### A search of crystals of space group R3m by effective hole mass

There are 10 crystals of space group R3m to choose from. The target is an effective hole mass of 1.22 mₑ, with a tolerance of 0.04 mₑ. The candidates are calculated one after another with LDA in Quantum ESPRESSO. Before these calculations, all structures were relaxed with PBE+D3(BJ).

The table below lists the band gap of each candidate. These values come from earlier calculations.

| candidate | band gap (eV) |
|---|---|
| AlGaO3 | 1.871 |
| Ga3P3H2 | 1.309 |
| LaNbN2Cl2 | 1.645 |
| Zr2BrN2Cl | 1.539 |
| MoSeS | 0.607 |
| ScAlO3 | 2.648 |
| WSeS | 0.772 |
| Al4TeSe2S | 0.622 |
| Sb2Te2S | 0.428 |
| Ga4TeSe2S | 0.362 |

The choice of candidate follows earlier results. For crystals of space group R3m, the band gap and the effective hole mass mostly rise together.

The search begins with Ga3P3H2. Its effective hole mass is 0.30 mₑ. This result is too low. So the next candidate should have a larger band gap. I chose AlGaO3, with a band gap of 1.871 eV. It gives 1.22 mₑ. The result lies within the tolerance. This crystal is the answer, found after two runs.